For Ga3As2P (Imm2), the shear strain between [010] and [100] is changed until the band gap comes to 1.70 eV, within 0.01 eV. Method: HSE06@PBE. Program: GPAW 26.7.0. Before these calculations, all structures had been relaxed with PBEsol. Runs are available only at 0, +1.12, +2.25 and +3.38 %.

Starting at 0 % gives 1.72 eV. The first run used the setting at the end of the range, and its value was too high. Only settings on one side remain. The next run uses +2.25 % and gives 1.66 eV. The last two runs, joined by a straight line, point to about +0.8 %. The closest available setting is +1.12 %, which gives 1.70 eV. This meets the target of 1.70 eV. No further runs.